Which of 12 films with (010) faces that contain phosphorus has a surface energy of 1.00 J/m², within 0.01 J/m²? You calculate the surface energy for one candidate at a time with PET-MAD-S 1.6+D3(BJ) in UPET 0.3.1. We start from known values. The next table gives the mean nearest-neighbour distance of each candidate from earlier work.

```
candidate        crystal structure    film  mean nearest-neighbour distance (Å)
In3Sb2P(010)                  Imm2  20.1 Å                                2.641
AlIn2As2P(010)                  Cm   6.2 Å                                2.450
Al2GaAs2P(010)                  Cm  10.0 Å                                2.373
Ga3AsP2(010)                  Imm2  17.5 Å                                2.354
Sr3P4(010)                    Fdd2  12.9 Å                                2.580
Al2In2As3P(010)                 Cm   6.2 Å                                2.443
In3AsP2(010)                  Imm2  12.8 Å                                2.543
CoP2(010)                   P2_1/c   8.3 Å                                2.158
AlGa5P6(010)                    Cm   5.8 Å                                2.323
AlGa3P2N2(010)                  Cm   3.5 Å                                1.949
ZnSnAsP(010)                    Cc   8.1 Å                                2.409
Al5SbAs3P(010)                Imm2   6.1 Å                                2.430
```

Among films with (010) faces that contain phosphorus, those with a larger mean nearest-neighbour distance mostly have a lower surface energy in earlier results, and this guides our choice.

Ga3AsP2(010) comes first, with a surface energy of 1.03 J/m². Since the value exceeds the target, Al2GaAs2P(010) comes next, with a larger mean nearest-neighbour distance of 2.373 Å. It gives 1.00 J/m². The value is close enough to 1.00 J/m², so this crystal is the answer.